We determine the strain along [0001] under uniaxial stress at which Si7GeSnC7 (P3m1) attains a mean nearest-neighbour distance of 1.935 Å to within 0.001 Å, using PBEsol in VASP. Calculations are available only at -1, -0.5, 0, +0.5 and +1 %.

At 0 %, the initial calculation yields 1.930 Å.

+0.5 % is chosen next because the value is too low and stretching a crystal usually moves its atoms apart. This run gives 1.935 Å. The search is complete after two runs, since this value matches the target within the tolerance.